Finding the biaxial strain in the (0001) plane at which B2SbN (P3m1) has a given density

The task is to find the biaxial strain in the (0001) plane at which B2SbN (P3m1) has a density of 5.25 g/cm³. A deviation of 0.01 g/cm³ is allowed. Each run is a calculation with PBE, done in VASP. Calculations are available only at -1, 0, +1 and +2 %.

The first setting is +2 %. The value there is 5.17 g/cm³.

We have a value that is too low. It is known that stretching a crystal usually lowers its density. This points to +1 % as the next setting. That run gives 5.25 g/cm³.

This is within the tolerance, so the search ends.